## A search over crystals of space group Cc that contain phosphorus for a chosen band gap

In this exercise we look among 11 crystals of space group Cc that contain phosphorus for one with a band gap of 1.5 eV, within 0.2 eV. The band gap is calculated for one candidate at a time with PBEsol in Quantum ESPRESSO.

The following table shows the known mean atomic mass of all candidates.

| candidate | mean atomic mass (u) |
|---|---|
| Ga3As2P | 65.00 |
| ZnSiAsP | 49.84 |
| In3AsP2 | 80.22 |
| Al3AsP2 | 36.30 |
| Al2GaP3 | 36.10 |
| ZnP2O6 | 24.81 |
| PNO | 20.33 |
| Nb4AsP3 | 67.43 |
| TaNbP2 | 83.95 |
| Si5GeP8 | 32.92 |
| SrLa2P2Cl2 | 71.18 |

Among crystals of space group Cc that contain phosphorus, earlier results show that the band gap is mostly smaller when the mean atomic mass is higher, which gives us a sensible order in which to test the candidates. The calculation for Nb4AsP3, our first candidate, yields 0.0 eV. Because the value is below the target, we look for a lower mean atomic mass and take ZnSiAsP (49.84 u). Its result is 1.0 eV. A straight line through the last two results puts the target at a mean atomic mass of about 41.05 u. Of the candidates left, Al3AsP2 is closest, at 36.30 u. It gives 1.4 eV. At 1.4 eV, the result for Al3AsP2 meets the target of 1.5 eV, and the search is complete after three runs.